### ZrTi3Si4 (Pm): the pressure that gives a wanted lattice parameter c

Question: which pressure gives ZrTi3Si4 (Pm) a lattice parameter c of 6.6152 Å, to within 0.0060 Å? Runs with VASP 6.6.1 at the r2SCAN level settle it. Runs are available only at 0, 2, 4 and 8 GPa.

A first calculation at 0 GPa yields 6.6525 Å. 4 GPa is run next, because the value is too high and pressure usually shortens the lattice parameters. It gives 6.5858 Å. A linear estimate from the last two runs puts the target at about 2.2 GPa, so we run the closest setting, 2 GPa, and get 6.6182 Å. That is within tolerance, so no further run is needed. The search took three runs.